The band gap of W4Se7S (P3m1) should come to 1.10 eV, within 0.01 eV. The question is which strain along [1-100] under uniaxial stress achieves this. Runs with HSE06@PBE in GPAW are used to find out. The structures used here come from an earlier relaxation with PBE+D3(BJ). The search is limited to 0, +1.2, +2.4 and +3.6 %. Runs cannot be made at any other setting.

The first run is at 0 %. It gives 1.15 eV.
The first run used the setting at one end of the range. Its value was too high. Only settings on one side remain. The next run uses +1.2 %. It gives 1.13 eV.
The target is still ahead in the same direction. The next setting is +3.6 %. It yields 1.06 eV.
A linear estimate from the last two runs points to about +2.2 %. The closest setting that can be used is +2.4 %. The result there is 1.12 eV.
Settings +2.4 % and +3.6 % are adjacent. One result lies above 1.10 eV and the other below. Neither falls within the tolerance. The search stops here. The nearest result is 1.12 eV, from +2.4 %. A straight-line estimate for the target is about +2.8 %.